Searching crystals that contain gallium for a target band gap

Here the aim was a band gap of 2.2 eV, within 0.1 eV, among 11 crystals that contain gallium. Each candidate was calculated in turn at the PBE level in the unnamed code.

The mean nearest-neighbour distance of each candidate, known from earlier calculations, is listed in the following table.

```
candidate	structure	mean nearest-neighbour distance (Å)
GaInN2	P-4m2	2.039
YSc2Ga2N5	R3m	2.231
GaInP2	R3m	2.434
AlGa2N3	P3m1	1.934
Zn3Ga2Ag3	Pmm2	2.769
YSc2Al2GaN6	C2	2.102
Sc2Al4GaInO12	P-1	1.844
Ga4Au	Ccce	2.672
Ga2P3H3O9	P6_3/m	1.538
La2GaFeO6	R-3	2.087
Ba3Sr3GaBiO2	P-4m2	2.842
```

Among crystals that contain gallium, a larger mean nearest-neighbour distance has mostly gone with a smaller band gap in earlier results. The search was guided by this relation.

With La2GaFeO6 as the first candidate, the band gap is 0.5 eV. Next, Ga2P3H3O9 was chosen for its smaller mean nearest-neighbour distance of 1.538 Å, since the previous value was too low. It yields 5.2 eV. Assuming a linear relation between the last two points, the target corresponds to a mean nearest-neighbour distance of roughly 1.888 Å. Among the candidates left, Sc2Al4GaInO12 is closest at 1.844 Å, and it yields 2.2 eV. Since its value matches the target of 2.2 eV within the tolerance, this crystal is the one that was looked for.